The task is to determine the share of Cd replaced by Mn that brings the lattice parameter a of Cd2SeS (P-4m2) to 4.2637 Å within 0.0030 Å. All runs use PET-OMat-S in UPET 0.3.1. The set of permitted settings is 0, 6.25, 12.5 and 25 %. Runs outside this set are not possible.

The search starts at 6.25 %, which gives 4.2770 Å. This is above the target. One run does not show which direction to go, so a second run is made at 12.5 %. It gives 4.2620 Å. This is within tolerance of the target, and the search ends.